At which biaxial strain in the (110) plane does the volume per atom of Ta5Si3 (I4/mcm) reach 15.45 Å³, within 0.02 Å³? Calculations with PBEsol in GPAW 26.7.0 answer this. Runs are possible at -1, -0.5, 0, +0.5 and +1 %, and not at any setting in between.

The result of the first run, at +1 %, is 15.87 Å³. It is known that stretching a crystal usually gives it more volume. As the value obtained so far is too high, the search moves to 0 %, and the result there is 15.67 Å³.

Drawing a straight line through the two latest points puts the target at roughly -1.10 %. At -1 %, the nearest available setting, the result is 15.46 Å³. Since this falls within the tolerance, the search is complete after three runs.

For reference, all of these runs are collected in the following table in the order they were carried out.

| strain (%) | volume per atom (Å³) |
|---|---|
| 1 | 15.87 |
| 0 | 15.67 |
| -1 | 15.46 |